Search among single layers for a given electron affinity

We search 12 single layers for an electron affinity of 4.68 eV, within 0.07 eV. One candidate is calculated at a time, with r2SCAN in GPAW 26.7.0. The structures used here come from an earlier relaxation with PBE. For each candidate, the band gap is known from earlier calculations. The table shows these values.

| candidate | band gap (eV) |
|---|---|
| MnBi2Te4 | 1.06 |
| VRhSn2Te6 | 0.19 |
| Sc2Te2Se | 0.67 |
| BiSbTe3 | 1.02 |
| HfSnS4 | 0.68 |
| Bi2S3 | 1.37 |
| Sb2Se3 | 0.76 |
| PbBi2Te4 | 1.32 |
| Hf3SeS5 | 1.41 |
| GaS | 2.80 |
| Al2Ge2S5 | 0.15 |
| VBiBr6 | 0.75 |

For single layers, earlier results link the two properties. Those with a larger band gap mostly have a smaller electron affinity. The next candidate is chosen on this basis.

We start with Al2Ge2S5. It gives 5.37 eV. Above the target, so we move to a larger band gap. Sb2Se3 has 0.76 eV and gives 4.91 eV. A linear estimate from the last two results gives a band gap of about 1.07 eV. The closest remaining candidate is MnBi2Te4, at 1.06 eV. The result is 4.00 eV. Too low. We pick a candidate with a smaller band gap, BiSbTe3 (1.02 eV). The result is 4.39 eV. No crystal was found. The band gap of the wanted crystal is expected to lie between 0.76 eV and 1.02 eV, given the results and the rule that guided the search. None of the remaining candidates falls there. The nearest value came from Sb2Se3: 4.91 eV. The search used four runs in total.